We look among 10 crystals of space group Cmmm that contain oxygen for one with a volume per atom of 12.734 Å³, within 0.200 Å³. Each candidate is calculated separately with optB88-vdW in CP2K 2026.2.

The mean atomic mass is already known for every candidate and is listed below.

```
candidate,mean atomic mass (u)
SiGeO4,27.45
HfSnO4,60.20
ZrHf3O8,62.89
W2O5,63.95
HfSiO4,45.10
Mg5ZnO6,23.57
BiSbTe2O2,102.99
TiGeO4,30.75
TiWO4,49.28
Ta2O5,63.13
```

Previous results for crystals of space group Cmmm that contain oxygen indicate that the volume per atom is mostly larger when the mean atomic mass is higher. That helps us choose among the candidates. The first candidate is ZrHf3O8, and its volume per atom comes out as 10.782 Å³. With the value too low, the next choice is W2O5, which has a higher mean atomic mass of 63.95 u and gives 12.920 Å³. This crystal matches the target of 12.734 Å³, and the search ends after two runs.